I looked for a crystal among 10 crystals that contain aluminium with a Young's modulus of 164.7 GPa, within 6.0 GPa, calculating the Young's modulus for one candidate at a time with SevenNet-0 in SevenNet.

The table below gives the volume per atom of every candidate, taken from earlier calculations.

| candidate | structure | volume per atom (Å³) |
|---|---|---|
| TaNbAl2Se8 | C2/m | 22.2 |
| ScAl | CsCl type | 19.4 |
| AlTlAsP | P3m1 | 26.2 |
| Al2RhIr | P4/mmm | 13.7 |
| Sc2Al3GaN6 | P4mm | 9.8 |
| Al2GaP3 | P3m1 | 20.9 |
| LuYAl2O6 | P-3m1 | 11.7 |
| YAl3In2N6 | Cm | 13.5 |
| AlGa2AsP2 | P3m1 | 21.7 |
| Al2GaAsP2 | Cm | 21.7 |

Among crystals that contain aluminium, a larger volume per atom has mostly gone with a lower Young's modulus in earlier results, and I chose candidates accordingly.

The first candidate is Al2GaP3, whose Young's modulus comes out as 79.1 GPa. Because this is too low, I picked Al2RhIr next, with a smaller volume per atom (13.7 Å³). The calculation yields 114.9 GPa. The value is below the target. Moving to a smaller volume per atom, I calculated LuYAl2O6, whose volume per atom is 11.7 Å³, and found 210.1 GPa. A straight line through the last two results puts the target at a volume per atom of about 12.7 Å³. Of the remaining candidates, YAl3In2N6 comes nearest (13.5 Å³), and it gives 168.2 GPa. That is within the tolerance of the target, and I stopped the search at this crystal.